Which of 11 crystals of 5 elements has a band gap of 0.96 eV, within 0.08 eV? The band gap is calculated with PBE in Quantum ESPRESSO for one candidate at a time.

The formation energy of each candidate is known from earlier calculations and is listed below.

```json
[
  {"candidate": "KLiNbBiO6 (R3)", "formation energy (eV/atom)": -1.7701},
  {"candidate": "LiTiSnSbO6 (R3)", "formation energy (eV/atom)": -1.9313},
  {"candidate": "BaSrMnSnO6 (P3m1)", "formation energy (eV/atom)": -2.1098},
  {"candidate": "ScAl2Ga4SbN8 (I-4m2)", "formation energy (eV/atom)": -0.5096},
  {"candidate": "Si3Ge4SnPbC (Cm)", "formation energy (eV/atom)": 0.3238},
  {"candidate": "MgZn2CdTeS3 (Pmm2)", "formation energy (eV/atom)": -0.8028},
  {"candidate": "RbSrLaMoO6 (F-43m)", "formation energy (eV/atom)": -2.4610},
  {"candidate": "TaCuAg2Te2S2 (Cmm2)", "formation energy (eV/atom)": -0.4037},
  {"candidate": "Zn3Hg2TeSe2S2 (Pm)", "formation energy (eV/atom)": -0.4233},
  {"candidate": "KNaTaNbO6 (R3)", "formation energy (eV/atom)": -2.5674},
  {"candidate": "Ga4In2Sb3As2P (Pm)", "formation energy (eV/atom)": -0.1899}
]
```

Earlier results for crystals of 5 elements show that those with a higher formation energy mostly have a smaller band gap, which guides the choice among these candidates. First comes Zn3Hg2TeSe2S2, with a band gap of 0.00 eV. Since the result is too low, the next candidate has a lower formation energy. This is KLiNbBiO6, at −1.7701 eV/atom, and it gives 0.81 eV. On a straight line through the two latest results, the target lies near a formation energy of −2.0195 eV/atom. Among the remaining candidates, LiTiSnSbO6 (−1.9313 eV/atom) is closest and yields 1.81 eV. No crystal was found. According to the guiding rule and the values computed so far, the wanted structure should have a formation energy between −1.9313 eV/atom and −1.7701 eV/atom, but no untried candidate has a value in that range. The closest result was the 0.81 eV obtained for KLiNbBiO6.